Among 11 crystals of space group R3m, one with a maximum zone-centre phonon frequency without LO shift of 728 cm⁻¹ (tolerance 20 cm⁻¹) is sought. Each candidate is calculated separately, PBEsol in Quantum ESPRESSO 7.5.

Each candidate's mean nearest-neighbour distance is already known from earlier calculations, as listed below.

```
candidate  mean nearest-neighbour distance (Å)
AlInAs2                                  2.499
ScTlSeS                                  2.758
SrHfO3                                   2.173
GaInN2                                   1.994
ZnHgS2                                   2.373
ScAlMgO4                                 1.930
CdHgSeS                                  2.560
SiGe4SnN8                                1.930
ScAlN2                                   1.948
LiAlTe2                                  2.582
GaAsO3                                   1.841
```

For crystals of space group R3m, earlier results link mean nearest-neighbour distance and maximum zone-centre phonon frequency without LO shift: where the mean nearest-neighbour distance is larger, the maximum zone-centre phonon frequency without LO shift is mostly lower. This sets the order of the search.

The search starts at LiAlTe2, which gives a maximum zone-centre phonon frequency without LO shift of 406 cm⁻¹. Too low. SrHfO3, whose mean nearest-neighbour distance is 2.173 Å, is smaller in mean nearest-neighbour distance and gives 598 cm⁻¹. To bring the value up, GaInN2 is chosen for its smaller mean nearest-neighbour distance (1.994 Å). Result: 649 cm⁻¹. The result is too low. Moving to a smaller mean nearest-neighbour distance, ScAlMgO4 at 1.930 Å gives 716 cm⁻¹. The result is close enough to 728 cm⁻¹, and the search ends with this crystal.